Reaching a wanted uniaxial stress in ZrTe (WC type) by adjusting the strain along [0001] under uniaxial stress

For ZrTe (WC type), we look for the strain along [0001] under uniaxial stress that brings the uniaxial stress to 1.77 GPa, allowing a deviation of 0.30 GPa, and we do so by running PET-OMAD-S calculations in UPET. In answering this, we are restricted to the settings at which a run can be made, namely -2.4, -1.2, +1.2 and +2.4 %.

The first run, at -2.4 %, gives -3.44 GPa. We know that more stretching needs more tensile stress. With the current value too low, this points us toward +1.2 %, and the run there gives 1.72 GPa. Since this is within the tolerance of the target, the search ends at this point.